Using r2SCAN+D3(BJ) in VASP, we look for the strain along [010] under uniaxial stress at which the minimum direct gap of As2Se3 (C2/m) equals 0.77 eV to within 0.01 eV. Keep in mind that calculations are available only at -2, -1, 0, +1 and +2 %, so the answer has to be one of these settings.

At 0 %, the first calculation yields 0.81 eV. Too high. To learn which direction helps, we make a second run at +1 % and obtain 0.77 eV. The target is met within the tolerance, and the search is complete.